### Which of the crystals that contain titanium has the wanted density

Target: a density of 6.8 g/cm³, within 0.2 g/cm³, among 12 crystals that contain titanium. Candidates are computed in turn with SevenNet-l3i5+D3(BJ) in SevenNet.

The table gives the known mean atomic mass for every candidate.

```
candidate,structure,mean atomic mass (u)
Ti2SnPb3O9,Cmmm,65.3
TiSiO4,F-43m,23.3
TiGe3O8,C2/m,32.8
BaTi2PbO6,R3m,53.6
TiSnS4,P-3m1,49.1
Ba2ZrHf2TiPb2O12,Fmmm,68.9
SrTiSnPbO6,P4mm,55.7
HfTiBr8,P2,86.6
Hf3Ti3N4O6,Cm,51.9
Sr3HfTiO7,I4mm,50.1
Ti2SN2,Cmc2_1,31.2
ZrTi2Pb3O9,Cm,63.5
```

Among crystals that contain titanium, those whose mean atomic mass is higher have mostly shown a higher density in earlier results. The search uses this as a guide. Starting with Ba2ZrHf2TiPb2O12, the calculated density is 8.1 g/cm³. This is too high. The next candidate should have a lower mean atomic mass. SrTiSnPbO6, at 55.7 u, gives 7.1 g/cm³. The linear estimate from the last two results is a mean atomic mass of about 51.7 u. The closest remaining candidate is Hf3Ti3N4O6, at 51.9 u: 6.8 g/cm³. With this result the search has found its crystal, after three runs.